Matching a prescribed effective hole mass within crystals of space group C222 that contain phosphorus

Among 11 crystals of space group C222 that contain phosphorus, one with an effective hole mass of 0.24 mₑ within 0.01 mₑ is sought. Candidates are calculated one after another using PBEsol in VASP 6.6.1. Each candidate's band gap has been determined in earlier calculations. The values are as follows.

| candidate | band gap (eV) |
|---|---|
| Zn3CdP8 | 0.787 |
| Al6AsP5 | 1.322 |
| Al5InP6 | 1.492 |
| AlGaIn4As2P4 | 0.636 |
| Al4GaInP6 | 1.485 |
| Al2GaP3 | 1.467 |
| In6AsP5 | 0.407 |
| B6SbAsP4 | 0.674 |
| Al3AsP2 | 1.213 |
| Al6SbAs4P | 1.075 |
| Al2Ga4P3N3 | 0.917 |

Among crystals of space group C222 that contain phosphorus, a larger band gap has in earlier results mostly gone together with a larger effective hole mass, and the selection follows this relation. The search begins with Al6AsP5, whose effective hole mass comes out as 0.32 mₑ. As the result exceeds the target, the next candidate has a smaller band gap. This is Al6SbAs4P, at 1.075 eV, which gives 0.25 mₑ. The result matches the target of 0.24 mₑ within the tolerance, so this is the crystal that was looked for.